### Which of the crystals that contain lutetium has the wanted band gap

Among 14 crystals that contain lutetium, one with a band gap of 4.86 eV, within 0.20 eV, is sought. Calculations with PBEsol in SIESTA are run one candidate at a time. The structures used here were relaxed with r2SCAN before these calculations were made.

All candidates have a known mean atomic mass. The table gives these values.

| candidate | mean atomic mass (u) |
|---|---|
| LuOs2Si2 (I4/mmm) | 122.3 |
| LuSbO3 (R-3) | 68.9 |
| LuRu3B2 (P6/mmm) | 83.3 |
| Lu2YSc3O9 (P3m1) | 47.8 |
| LuFe2BiO6 (P4/mmm) | 59.2 |
| LuInN2 (I4_1/amd) | 79.5 |
| LuGaIn2O6 (P-6m2) | 57.0 |
| LaLuSc2O6 (I-42m) | 50.0 |
| Ba2LuCu3O6 (P4/mmm) | 61.4 |
| Lu4CoSn8 (Pmm2) | 131.4 |
| Lu2Si2O7 (Fd-3m) | 47.1 |
| LuMgCuAs2 (P3m1) | 82.5 |
| LuAlSi2O7 (C2/c) | 33.6 |
| LuGaO3 (P6_3cm) | 58.5 |

We choose candidates using a trend in earlier results for crystals that contain lutetium. In these, the band gap is mostly smaller when the mean atomic mass is higher.

First, Lu4CoSn8 is calculated. The result is 0.00 eV. The value falls short of the target. LuGaIn2O6, whose mean atomic mass is lower at 57.0 u, is calculated next. It gives 1.43 eV. Since the value is too low, we move to a lower mean atomic mass. The candidate is Lu2Si2O7 (47.1 u), which gives 5.00 eV. This matches the target of 4.86 eV. The search stops with this crystal.